### Finding the right biaxial strain in the (100) plane for the mean nearest-neighbour distance of MgBe3O4 (I-42m)

You wanted to know what biaxial strain in the (100) plane brings the mean nearest-neighbour distance of MgBe3O4 (I-42m) to 1.7005 Å, give or take 0.0006 Å. I ran MACE-MPA-0 calculations in MACE to find out. The set-up only allows runs at -1.5, -1, -0.5 and 0 %, so I can't check any intermediate values.

A first calculation at -1 % came out at 1.7039 Å. So far the value had come out too high. As stretching a crystal usually moves its atoms apart, the sensible next step was -1.5 %, and that run gave 1.7002 Å.

That falls within the tolerance, so no further runs were needed. Interpolating between the runs, exactly 1.7005 Å would be reached at about -1.459 %.